# Determination of the biaxial strain in the (001) plane at which ZrSi (Pnma) attains a target volume per atom

The aim is to find the biaxial strain in the (001) plane at which the volume per atom of ZrSi (Pnma) equals 16.6 Å³ to within 0.1 Å³. Calculations were performed with PBEsol in the unnamed plane-wave code. Calculations are available only at -3, -1.5, 0, +1.5 and +3 %.

A first run was made at 0 %. It gives 17.3 Å³. It is known that stretching a crystal usually gives it more volume. As the value so far is too high, the next run used -3 % and yielded 16.5 Å³.

With this result inside the tolerance, the search is complete. It required two runs. Interpolation between the runs places exactly 16.6 Å³ at about -2.62 %.